How the biaxial strain in the (001) plane controls the volume per atom of RbAlCuN2 (P-4m2)

We want to know the biaxial strain in the (001) plane for which the volume per atom of RbAlCuN2 (P-4m2) comes to 16.76 Å³ within 0.02 Å³. Calculations with PBEsol, carried out in the unnamed code, will tell us. The calculations in this exercise can only be run at the following settings: 0, +0.5, +1 and +1.5 %.

As a starting point we take +1.5 %, and the result is 16.88 Å³.

Our current result is too high, and we know that stretching a crystal usually gives it more volume. This tells us which side of the range to search, and the next run, with +0.5 %, gives 16.64 Å³.

A linear estimate from the last two runs puts the target at roughly +1.00 %. The nearest setting available is +1 %, which gives 16.76 Å³.

That is close enough to the target of 16.76 Å³, and the search stops after three runs.

The runs discussed so far are summarised below, in the sequence in which they were performed.

| strain (%) | volume per atom (Å³) |
|---|---|
| 1.5 | 16.88 |
| 0.5 | 16.64 |
| 1 | 16.76 |